## On the choice of pressure that gives MgBe2N2 (P-3m1) a desired basal-plane lattice thermal conductivity at 300 K

Calculations with PET-MAD-S 1.6 in UPET are used to determine the pressure at which MgBe2N2 (P-3m1) attains a basal-plane lattice thermal conductivity at 300 K of 48.3 W/(m K), to within 0.4 W/(m K). Runs are possible at no settings other than 0, 1.5, 3 and 4.5 GPa, so the question can be answered only to within the spacing of this set.

Starting at 0 GPa, one obtains 42.7 W/(m K). The search began at an end of the available settings, where the result proved too low. With every remaining option on the opposite side, the natural next step was 1.5 GPa, and it produced 45.5 W/(m K).

Drawing a straight line through the last two points, one expects the target near 3.0 GPa. The run at 3 GPa, the nearest setting to this, yields 48.4 W/(m K). With this value inside the tolerance, the search comes to an end.